## Identifying a crystal with the target effective hole mass among crystals of three elements

Which of 11 crystals of three elements has an effective hole mass of 0.668 mₑ within 0.100 mₑ? The effective hole mass is calculated with r2SCAN in VASP 6.6.1, one candidate at a time. Values of band gap for all candidates, taken from earlier calculations, are as follows.

```
candidate  structure  band gap (eV)
ZnGeO2          R-3m          0.690
LuAl3O6           R3          5.890
NbInO4          Cmmm          2.503
NaBiSe2         P3m1          1.511
ZrSnS4          Imma          0.684
Al3InO6           Pm          2.362
YNbO4         P2_1/c          2.576
Be2Cd3Te5        R3m          1.542
MgCd2Se3      Cmc2_1          1.740
Al5Sb2P3          Cm          0.959
Mg4CdTe5         R3m          2.227
```

The choice uses the trend found earlier for crystals of three elements: a larger band gap mostly comes with a larger effective hole mass. We start with LuAl3O6, whose effective hole mass comes out as 2.403 mₑ. This is too high, so a crystal with a smaller band gap follows: YNbO4 (2.576 eV), which gives 3.653 mₑ. Against the rule of thumb, YNbO4 moved the result away from the target. The band gap is evidently not the only factor, and the search goes on. A smaller band gap should lower the result, so ZrSnS4 (0.684 eV) is calculated next, giving 0.731 mₑ. After three runs, ZrSnS4 meets the target with 0.731 mₑ.